### Selecting from crystals of three elements by their effective electron masses

The task is to find, among 10 crystals of three elements, one whose effective electron mass is 0.62 mₑ within 0.02 mₑ. Candidates are calculated one by one with r2SCAN+rVV10, using VASP. Geometries were taken from an earlier relaxation with r2SCAN+D3(BJ).

Values of the minimum direct gap, known from earlier calculations, are available for all candidates and are gathered below.

```
candidate	structure	minimum direct gap (eV)
AlB7P8	Fmm2	0.925
CdSnO2	P4mm	1.185
PtSn2S6	C2/m	1.737
In8Se5S3	Cm	0.998
Si3GeS8	I-42m	1.815
GaTlS2	P-6m2	0.714
Pt3SnS8	C2/m	1.473
Ga2Ge4O11	P-1	2.583
H2SeO4	P2_12_12_1	4.259
SrCaBr4	P4/nmm	4.034
```

Earlier results for crystals of three elements show that those with a larger minimum direct gap mostly have a larger effective electron mass. This trend guides the choice of candidates. The first candidate is CdSnO2, whose effective electron mass comes out at 0.34 mₑ. This is too low, so a crystal with a larger minimum direct gap comes next: SrCaBr4, with 4.034 eV. It gives 0.37 mₑ. With the last value too low, H2SeO4 is taken next, as its minimum direct gap (4.259 eV) is larger. The calculation yields 0.61 mₑ. This crystal is the one sought, and the search ends after three runs.